At which biaxial strain in the (001) plane does GeSnO4 (Cmmm) have a minimum direct gap of 1.485 eV, within 0.020 eV? We answer this question with r2SCAN calculations in VASP. We first relax all structures with PBEsol and then carry out the calculations on them. For this question, the available settings are 0, +1, +2 and +3 %, and we cannot compute any values in between.

We begin with a run at +2 %, which gives 1.518 eV. The value lies above the target. Since a single run does not tell us the direction, we try 0 % next and obtain 1.720 eV. The last step goes in the wrong direction, so we try +3 %, on the other side. This gives 1.436 eV. Settings +2 % and +3 % sit next to each other, and their results enclose 1.485 eV. Neither one is close enough, so the search ends without a match. The nearest result comes from +2 % (1.518 eV). Interpolating linearly between them gives about +2.4 %.